## Screening crystals of space group Imma that contain sulfur for a wanted volume per atom

This search covers 12 crystals of space group Imma that contain sulfur and looks for a volume per atom of 18.106 Å³ within 0.200 Å³, using PBEsol as implemented in GPAW for one candidate after another.

We have the mean atomic mass for all candidates in hand. Here it is.

| candidate | mean atomic mass (u) |
|---|---|
| BaPdS2 | 77.0 |
| TiSnS4 | 49.1 |
| MoS3 | 48.0 |
| LiTaGaS4 | 55.1 |
| ZrHfSi2S2 | 65.0 |
| PdPbS2 | 94.4 |
| CaTi2S4 | 37.7 |
| Ge4Se3S | 69.9 |
| LiVGaS4 | 36.5 |
| WS3 | 70.0 |
| PdSnS2 | 72.3 |
| SnSeS | 76.6 |

Among crystals of space group Imma that contain sulfur, a higher mean atomic mass mostly goes with a larger volume per atom, according to earlier results. This tells us where to look first. First up is BaPdS2, with a result of 21.777 Å³. That is too high, so next we take a crystal with a lower mean atomic mass: TiSnS4, whose mean atomic mass is 49.1 u. It gives 21.148 Å³. The result is above the target. We move to a lower mean atomic mass and pick LiVGaS4 (36.5 u), which gives 17.972 Å³. This is close enough: LiVGaS4 gives 17.972 Å³.